The aim is to find the share of In replaced by Y that brings the band gap of ScAlInN3 (P3m1) to 0.225 eV with a tolerance of 0.070 eV. Calculations are carried out at the PBEsol level in CP2K. Runs are available exclusively at 0, 33.3, 66.7 and 100 %, and no intermediate settings were examined.

At 33.3 %, the first run returns 1.524 eV. The value is too high. Since one run alone does not show which way to proceed, a further run is made at 66.7 %, which yields 0.943 eV. The last step went the right way but stopped short of the target, so 100 % is tried next, returning 0.186 eV. This value meets the target within the tolerance, and no further calculations are required. Interpolation indicates that exactly 0.225 eV corresponds to roughly 98.3 %.